Which of 8 crystals that contain cobalt has a shear modulus of 27.18 GPa, within 2.00 GPa? Candidates are calculated one by one with RPBE in SIESTA.

Below, the mean nearest-neighbour distance of each candidate, taken from earlier calculations.

```
candidate       structure  mean nearest-neighbour distance (Å)
CoAu               P4/mmm                                 2.75
Al4CoPt              I422                                 2.57
Zr4Co4Sb3As         P-43m                                 2.63
CoAg              WC type                                 2.76
AlCo            CsCl type                                 2.49
Hf2Co        antifluorite                                 2.70
Al2Co              I4/mmm                                 2.52
FeCo            CsCl type                                 2.49
```

In earlier results on crystals that contain cobalt, mean nearest-neighbour distances and shear moduli mostly move in opposite directions: a larger mean nearest-neighbour distance, a lower shear modulus. That guides the choice.

1. Starting with Al2Co gives 64.43 GPa.
2. The last result is above the target, so the search moves to a larger mean nearest-neighbour distance. Hf2Co, with 2.70 Å, gives 27.86 GPa.

This is the crystal that was looked for.